**Adjusting the thickness of a film with (110) faces to set the minimum direct gap of InSb (zinc blende)**

Calculations with HSE06 in VASP 6.6.1 were made to find at which thickness of a film with (110) faces the minimum direct gap of InSb (zinc blende) would come to 1.396 eV, with a tolerance of 0.006 eV. The crystal structures had been relaxed beforehand with r2SCAN. Calculations could be performed at 6.9, 9.2, 11.5 and 13.8 Å, and at these settings alone.

The first run, at 11.5 Å, gave 1.196 eV. The value was too low. Since one run alone did not indicate the direction, a second one followed at 6.9 Å, giving 1.412 eV.

With the target between the values at 6.9 Å and 11.5 Å, the search continued at 9.2 Å, in between, where it gave 1.397 eV. This result met the target of 1.396 eV within the tolerance, which ended the search after three runs.